Calculations with SIESTA at the PBE level are employed to determine the strain along [010] under uniaxial stress at which the band gap of Pt2Sn2SeS7 (Cm) equals 0.69 eV within 0.01 eV. Only the settings -3, -2, -1 and 0 % are accessible to the calculations, which restricts the comparison to these points.

A calculation at 0 % provides the starting value of 0.73 eV. A value that is too high at the very end of the range leaves only the settings on one side to be tried, and the search accordingly moved to −2 %, where the result was 0.64 eV. A linear estimate based on the two latest runs gives roughly −0.9 %, and the calculation at the closest available setting, −1 %, returns 0.69 eV. The result is therefore close enough to the target, and the search concluded after three runs.